The in-plane stress of Pt8Si5Ge3 (Pm) is to be brought to -1.19 GPa, within 0.20 GPa, by adjusting the biaxial strain in the (001) plane. Each run is a PBE calculation in Quantum ESPRESSO. Results can be obtained at -1, -0.5, +0.5 and +1 % and at no other setting.

The first calculation, at +0.5 %, yields 1.14 GPa. The value so far is too high. Since more stretching needs more tensile stress, the next setting is -1 %, which gives -2.41 GPa.

A linear estimate from the last two results places the target near -0.48 %. The closest setting that can be used is -0.5 %, which yields -1.19 GPa. This falls within the tolerance of the target, so the search ends.